For AlIn3O6 (R3), I searched for the share of In replaced by Ga that gives a lattice parameter c of 14.061 Å, within 0.007 Å. The runs used PBEsol in VASP 6.6.1. I can only run it at 0, 33.3, 66.7 and 100 %.

The first run, at 66.7 %, gives 13.636 Å. This is too low. I needed a second point to see the direction. At 100 % I get 13.338 Å. Drawing a straight line through the last two points puts the target near 19 %. The nearest setting I can use is 33.3 %. It gives 14.047 Å. The last step helped, but not enough. 0 %, further along, gives 14.064 Å. This one is within the tolerance. The search is finished. An interpolation between the runs places exactly 14.061 Å near 5.9 %.